Searching films with (100) faces that contain gallium for a wanted density of states near the Fermi level

The aim here is to find, among 10 films with (100) faces that contain gallium, one with a density of states near the Fermi level of 0.508 states/eV per atom to within 0.010 states/eV per atom. Each candidate is calculated in turn using PBE in GPAW. Each candidate's mean nearest-neighbour distance has been calculated before, and the values are gathered here.

```
candidate       crystal structure                     film  mean nearest-neighbour distance (Å)
Ga3Co(100)               P4_2/mnm                    6.3 Å                                 2.40
V2Ga5(100)                 P4/mbm                   13.5 Å                                 2.62
Al2GaCo3(100)                   –   8 Å, Ga at the surface                                 2.45
Ta6Zn2Ga7(100)                  –  10 Å, Zn at the surface                                 2.71
Al6GaIn(100)                    –  13 Å, In at the surface                                 2.84
Ta2Ga3(100)                  P4/m                   22.4 Å                                 2.69
GaSb(100)                   I-4m2                   16.6 Å                                 2.85
Ga2SnPb(100)                    –  11 Å, Pb at the surface                                 3.05
Ga2GeSn(100)                    –  11 Å, Ge at the surface                                 2.77
TaGa3(100)                 I4/mmm                    7.7 Å                                 2.70
```

For films with (100) faces that contain gallium, a larger mean nearest-neighbour distance has mostly gone along with a lower density of states near the Fermi level in earlier results. That trend guides which candidate to try. We begin with Ga2GeSn(100), whose density of states near the Fermi level comes out as 0.488 states/eV per atom. The value falls short, so we move to Ta6Zn2Ga7(100), with a smaller mean nearest-neighbour distance of 2.71 Å, and obtain 0.509 states/eV per atom. It therefore matches the target of 0.508 states/eV per atom, and the search is complete.